Problem: at which biaxial strain in the (001) plane does the minimum direct gap of Sn2OF2 (C2/m) reach 3.403 eV, to within 0.004 eV? We answer this with HSE06@PBE calculations in GPAW 26.7.0. Keep in mind that the geometries come from a rev-vdW-DF2 relaxation carried out beforehand. Keep in mind that calculations are available only at -1, -0.5, 0, +0.5 and +1 %, so the answer has to be one of these settings.

The calculation at 0 % comes out at 3.385 eV. This is too low, and one run does not tell us which way to go. A second run at -0.5 % gives 3.369 eV.

Drawing a straight line through the last two results, we expect the target at about +0.56 %. The nearest setting we can use is +0.5 %, and it gives 3.403 eV. This is within the tolerance, so the search stops here.